The following question is considered: at which pressure is a density of 4.684 g/cm³ obtained for SnPBr (P3m1), within 0.010 g/cm³? It is answered by calculations with rVV10 in VASP 6.6.1. The settings open to calculation are restricted to 0, 0.5, 1 and 2 GPa.

The search is begun at 0 GPa, where 4.604 g/cm³ is obtained. The value obtained so far is too low. Since pressure raises the density, the next run is made at 1 GPa, which gives 4.754 g/cm³.

If the last two runs are joined by a straight line, the target is reached at about 0.53 GPa. The nearest setting that can be used is 0.5 GPa, where the value is 4.687 g/cm³. With this result the target of 4.684 g/cm³ is reached within the tolerance, and the search is ended.